This section describes a search: at which biaxial strain in the (010) plane does the density of InAgSn (Cm) come to 8.00 g/cm³, within 0.01 g/cm³? The calculations were done with PBE, using GPAW 26.7.0. We can run the calculation at -2, -1, 0, +1 and +2 %, and at no other setting.

A first run at 0 % yields 7.93 g/cm³. The result so far is too low, and stretching a crystal usually lowers its density. On that basis the search continues with -1 %, which returns 8.00 g/cm³. That is close enough to the target of 8.00 g/cm³, and the search stops after two runs.